### Which share of Hf replaced by Ta gives ZrHfS4 (P-3m1) the wanted density of states near the Fermi level

Question: which share of Hf replaced by Ta brings the density of states near the Fermi level of ZrHfS4 (P-3m1) to 0.23 states/eV per atom, within 0.01 states/eV per atom? Method: PBE+D3(BJ) in GPAW 26.7.0. No setting other than 25, 50, 75 and 100 % is open for a run.

The search starts at 75 %. The result there is 0.27 states/eV per atom. The result is too high. With only one point, the direction is unknown. A second run at 100 % gives 0.32 states/eV per atom. The next setting comes from a straight line through the last two runs, which gives about 55 %. The nearest available choice is 50 %. The run there gives 0.21 states/eV per atom. The search ends without a match. The target of 0.23 states/eV per atom falls between the results for the neighbouring settings 50 % and 75 %. Neither result is within the tolerance. The best is 50 %, with 0.21 states/eV per atom. A straight line between them would reach the target at about 58 %.